Which of 11 crystals of two elements has a mean nearest-neighbour distance of 2.804 Å, within 0.040 Å? Mean nearest-neighbour distance is calculated one candidate at a time with RPBE+D3 in GPAW 26.7.0.

Mean atomic mass is known for all candidates and listed here:

| candidate | mean atomic mass (u) |
|---|---|
| Ga2Au (antifluorite) | 112.14 |
| AlSb (wurtzite) | 74.37 |
| BAs (zinc blende) | 42.87 |
| In2Au (antifluorite) | 142.20 |
| GaP (R-3m) | 50.35 |
| CdTe (zinc blende) | 120.00 |
| GaSe (rock salt) | 74.35 |
| GaSe (R3m) | 74.35 |
| BaB6 (Pm-3m) | 28.88 |
| GeO2 (rutile) | 34.88 |
| AgCl (rock salt) | 71.66 |

Earlier results for crystals of two elements show that those with a higher mean atomic mass mostly have a larger mean nearest-neighbour distance. This guides the choice.

AlSb first: 2.678 Å.

The value lies below the target, and a candidate with a higher mean atomic mass is taken: Ga2Au (112.14 u), which gives 2.665 Å.

With Ga2Au the result moved away from the target. So mean atomic mass is not all that counts, and the search continues. Since the result is below the target, I picked a crystal with a higher mean atomic mass, CdTe with 120.00 u, and got 2.842 Å.

This is the crystal sought, found after three runs.